**Finding the share of Te replaced by S at which MgTe (wurtzite) reaches a target volume per atom**

Calculations with r2SCAN in the unnamed plane-wave code were used to determine the share of Te replaced by S at which MgTe (wurtzite) attains a volume per atom of 30.7 Å³, within 0.6 Å³. Only the settings 0, 25, 50, 75 and 100 % are accessible in the present set of runs.

A first calculation at 100 % results in 22.7 Å³. 75 % was tried next, because the first run, made at the end of the range of settings, gave a value that was too low and left candidates on one side only. It gave 25.1 Å³. From a straight line through the two most recent points, the target lies at roughly 17 %. At 25 %, the closest setting available, we obtain 30.7 Å³. Since this result is within the tolerance, no further runs were needed. In total, the search took three runs.